## Matching a target minimum direct gap within a set of crystals that contain tungsten

Which of 9 crystals that contain tungsten has a minimum direct gap of 1.661 eV, within 0.020 eV? To answer this, we run HSEsol calculations in VASP, one candidate at a time. We first relax all structures with rVV10 and then carry out the calculations on them.

The following table gives the mean atomic mass for each candidate, which is known before the search.

```
candidate         mean atomic mass (u)
WMoTe4 (P-6m2)                  131.70
WMoTe4 (Cm)                     131.70
WMoSe4 (P-6m2)                   99.28
WMo3Te8 (Pmm2)                  124.37
W2Te3Se (P3m1)                  138.24
WTe2 (P6_3/mmc)                 146.35
W3MoSe2S6 (P3m1)                 83.15
W3MoTe8 (P-6m2)                 139.02
WMoS4 (P-6m2)                    68.01
```

To choose the next candidate, I rely on earlier results for crystals that contain tungsten: those with a higher mean atomic mass mostly have a smaller minimum direct gap.

1. Our first calculation treats W2Te3Se and gives a minimum direct gap of 1.174 eV.
2. The value falls short of the target. We therefore try W3MoSe2S6, which has a lower mean atomic mass of 83.15 u, and obtain 1.374 eV.
3. With the result below the target, we turn to a lower mean atomic mass. The candidate WMoS4 has a mean atomic mass of 68.01 u and gives 1.971 eV.

The search toward the target of 1.661 eV ends without a match. Based on the results and the rule I follow, the mean atomic mass should lie between 68.01 u and 83.15 u, but none of the candidates I have not yet tried falls there. The closest value belongs to W3MoSe2S6: 1.374 eV.